## Dependence of the mean nearest-neighbour distance of CoSi2 (fluorite) on shear strain between [110] and [001]

For CoSi2 (fluorite), the shear strain between [110] and [001] is varied until the mean nearest-neighbour distance lies within 0.0020 Å of 2.2892 Å. The mean nearest-neighbour distance at each setting is calculated with LDA in VASP 6.6.1. Runs are available only at 0, +2.25, +4.5 and +6.75 %.

The search starts at +2.25 %, where the value is 2.2783 Å. The value falls short of the target. With a single point the direction is unknown, so the next run is at +6.75 %, giving 2.2589 Å.

From the last two runs, a straight line places the target at roughly −0.3 %, so the nearest available setting, 0 %, is run next and gives 2.2890 Å. The search is complete after three runs, since this value is within the tolerance.